### Screening crystals of space group P6_3/mmc for a given density

The aim is to find which of 12 crystals of space group P6_3/mmc has a density of 4.0 g/cm³, within 0.3 g/cm³. The density is calculated for one candidate at a time with r2SCAN in the unnamed plane-wave code.

For all candidates the mean atomic mass is known in advance. The values are:

| candidate | mean atomic mass (u) |
|---|---|
| Yb | 173.1 |
| Ir | 192.2 |
| V2AlC | 35.2 |
| GaS | 50.9 |
| P | 31.0 |
| Hf2S | 129.7 |
| MgO | 20.2 |
| Cs3Sc2Br9 | 86.3 |
| BeC2 | 11.0 |
| PbS | 119.6 |
| BiSe2 | 122.3 |
| CaTi2 | 45.3 |

Earlier results for crystals of space group P6_3/mmc show that those with a higher mean atomic mass mostly have a higher density. This was used to guide the choice.

1. The search begins with Yb, which gives 8.1 g/cm³.
2. The value exceeds the target. Next is Hf2S, whose mean atomic mass is lower, at 129.7 u. The result is 11.1 g/cm³.
3. The rule of thumb fails for Hf2S, whose result is further from the target. So the mean atomic mass is not the only relevant quantity. Because the result is too high, CaTi2 is calculated next, as its mean atomic mass of 45.3 u is lower. It gives 3.4 g/cm³.
4. A straight line through the last two results puts the target at a mean atomic mass of about 51.9 u. Of the crystals left, GaS comes nearest, at 50.9 u, and gives 3.7 g/cm³.

The result matches the target of 4.0 g/cm³, so this is the crystal sought. The search took four runs.